## Tuning the work function of Ta2AsP (P-6m2) by thickness of a film with (11-20) faces

I ask at which thickness of a film with (11-20) faces the work function of Ta2AsP (P-6m2) reaches 4.477 eV, within 0.009 eV, and answer it with PBEsol calculations in the unnamed plane-wave code. Calculations can be done at 5, 6.6, 8.3 and 10 Å and at no other settings.

The first run, at 10 Å, gives 4.283 eV. I began at an extreme setting, and the value came out too low. That leaves the settings on a single side, and of these I take 6.6 Å next. The result is 4.480 eV. This result lies close enough to 4.477 eV, and the search ends after two runs.